For Si3Ge3N8 (Pm), the aim is to locate the biaxial strain in the (001) plane at which the in-plane stress equals -5.38 GPa within 0.90 GPa. The runs below were done with PET-OMat-S in UPET 0.3.1. Calculations for this entry are available only at -2.4, -1.2, +1.2 and +2.4 %.

The first run, at +1.2 %, gives 4.37 GPa.

The value so far is too high, and since more stretching needs more tensile stress, the next setting to try is -1.2 %, which gives -4.84 GPa. The value is close enough to the target of -5.38 GPa, which ends the search after two runs.